# Finding the strain along [001] under uniaxial stress that gives SnO2 (I4_1/amd) a set minimum direct gap

The minimum direct gap of SnO2 (I4_1/amd) depends on the strain along [001] under uniaxial stress. We look for the setting that gives 1.69 eV, within 0.01 eV. Each run uses PBE+D3 in GPAW. Our data set gives results at 0, +1, +2 and +3 % only.

Run one uses 0 % and yields 1.91 eV. The first run used a setting at one end of the range and gave a value that is too high. Only settings on one side remain. The next run therefore uses +1 %, which gives 1.84 eV. Fit a straight line to the last two points. It predicts the target at about +3.1 %. At +3 %, the nearest setting, we obtain 1.70 eV. The result is within the tolerance, so no further run is needed.